# Identification of a crystal with a given elastic constant C11 among crystals that contain nitrogen

The question considered here is which of 9 crystals that contain nitrogen has an elastic constant C11 of 235 GPa, within 10 GPa. The elastic constant C11 is calculated for one candidate at a time with PET-OMat-S in UPET.

Previous calculations have established the formation energy of all candidates. The values are collected in the table that follows.

| candidate | structure | formation energy (eV/atom) |
|---|---|---|
| Sr3AlN3 | P6_3/m | −0.8483 |
| In8P3N5 | P3m1 | 0.0720 |
| AlB4P4N | R3m | −0.5637 |
| Zr4VN5 | R-3m | −1.6267 |
| LiCdN | half-Heusler | −0.0006 |
| Mn3GaN | Pm-3m | −0.3413 |
| TiTaN2 | P-6 | −1.3505 |
| Mn6Co2CN | P4/mmm | −0.0764 |
| TiNb3C2N2 | P-6m2 | −0.9084 |

The choice follows a trend seen in earlier results for crystals that contain nitrogen, in which a higher formation energy mostly goes with a lower elastic constant C11.

The first calculation concerns TiTaN2, and the result is 441 GPa. A higher formation energy is called for, as the last value was too high. For Mn3GaN, with a formation energy of −0.3413 eV/atom, the calculation gives 270 GPa. On a linear estimate from the two most recent results, the target corresponds to a formation energy near −0.1347 eV/atom. The closest remaining candidate is Mn6Co2CN, at −0.0764 eV/atom. Its result is 222 GPa. The search ends without a match. From the results so far and the rule that guided the search, the wanted crystal should have a formation energy between −0.3413 eV/atom and −0.0764 eV/atom. None of the untried candidates falls in that range. The closest result was that of Mn6Co2CN, at 222 GPa.